In this example, the question is at which biaxial strain in the (100) plane the mean nearest-neighbour distance of BaSrTi2O6 (P4/mmm) reaches 2.1232 Å, within 0.0009 Å. To answer it, we run calculations with rigid-ion Morse in LAMMPS. Before you choose, check which settings are available. The calculations exist only for -1.2, 0, +1.2 and +2.4 %.

To begin, a run at 0 % yields 2.1341 Å. So far the value is too high. Since stretching a crystal usually moves its atoms apart, the next setting should lie on the side this points to, so we try -1.2 %. It gives 2.1226 Å. That is within the tolerance of the target, so the search is finished. If we interpolate between the runs, the setting for exactly 2.1232 Å comes out at about -1.14 %.